Searching crystals that contain palladium for a target mean nearest-neighbour distance

We search 10 crystals that contain palladium for a mean nearest-neighbour distance of 2.54 Å, within 0.01 Å, calculating one candidate at a time with r2SCAN+rVV10 in the unnamed plane-wave code.

The mean atomic mass of each candidate is already known and listed below.

| candidate | mean atomic mass (u) |
|---|---|
| LaPd5 (P6/mmm) | 111.83 |
| PdIrO2 (R-3m) | 82.66 |
| AgPd (P4/mmm) | 107.15 |
| Pd4SiGe (P-6m2) | 87.73 |
| AlPd (CsCl type) | 66.70 |
| Pd4W (I4/m) | 121.90 |
| AuPd2Sn (Heusler) | 132.13 |
| In3NiPd (P3m1) | 101.91 |
| CuAgPdSn (Pmmm) | 99.14 |
| ZrPdSi (P-62m) | 75.24 |

Among crystals that contain palladium, a higher mean atomic mass has mostly gone with a larger mean nearest-neighbour distance in earlier results, and the search uses this. First comes LaPd5, whose mean nearest-neighbour distance is 2.74 Å. Since the value exceeds the target, CuAgPdSn follows, with a lower mean atomic mass of 99.14 u. It yields 2.76 Å. Against the rule of thumb, CuAgPdSn lies further from the target. Other factors than the mean atomic mass play a part, and we go on. To lower the result, we choose PdIrO2, whose mean atomic mass of 82.66 u is lower. The calculation gives 2.01 Å. The last two results, joined by a straight line, reach the target at a mean atomic mass of about 94.31 u. Next comes Pd4SiGe, the closest left at 87.73 u, which gives 2.54 Å. Its value matches the target of 2.54 Å within the tolerance, so this is the crystal the search looked for.